At which biaxial strain in its plane does the mean nearest-neighbour distance of PbIF (single layer) come to 2.8404 Å, within 0.0010 Å? This was answered with vdW-DF-cx calculations in SIESTA. Runs were possible only at -1.5, -0.75, 0, +0.75 and +1.5 %.

Run 1 was made at +0.75 % and gave 2.8350 Å. The last value came out too low. As stretching a crystal usually moves its atoms apart, the appropriate side was clear, and +1.5 % produced 2.8409 Å. This was within the tolerance, and the search for 2.8404 Å ended after two runs. By interpolation, the exact target of 2.8404 Å lay at about +1.436 %.